**Fe5Ni4Pt (P4/mmm): finding the shear strain between [100] and [001] for a given density**

Problem: at which shear strain between [100] and [001] does the density of Fe5Ni4Pt (P4/mmm) reach 10.173 g/cm³, to within 0.001 g/cm³? This is answered by calculations with PET-OMat-S in UPET 0.3.1. Restrict the search to 0, +1.8, +3.6 and +5.4 %, since these are the only settings at which runs can be carried out.

At +5.4 % the result is 10.179 g/cm³. The first run, at the outermost setting, gave a value that is too high. With that, the search can only move in one direction. Next comes +1.8 %, with a result of 10.173 g/cm³. The target of 10.173 g/cm³ is met at +1.8 % (10.173 g/cm³), after two runs.